Tuning the mean nearest-neighbour distance of TiBeB (P-6m2) through the thickness of a film with (11-20) faces

The aim of this part of the work was to locate the thickness of a film with (11-20) faces for which the mean nearest-neighbour distance of TiBeB (P-6m2) equals 1.9929 Å within a tolerance of 0.0010 Å. The calculations were carried out with PBE in VASP 6.6.1. Since runs are possible only at 4.9, 6.6, 8.2 and 9.8 Å, the answer is restricted to these values.

The first calculation, at 6.6 Å, gives 2.0015 Å.

Being too high, this result called for a second run to establish the direction of change. At 8.2 Å, we obtain 2.0120 Å.

Since the change went the wrong way, the following run was placed on the opposite side, at 4.9 Å. It gives 1.9923 Å.

This is close enough to the target of 1.9929 Å to fall within the tolerance, which ended the search.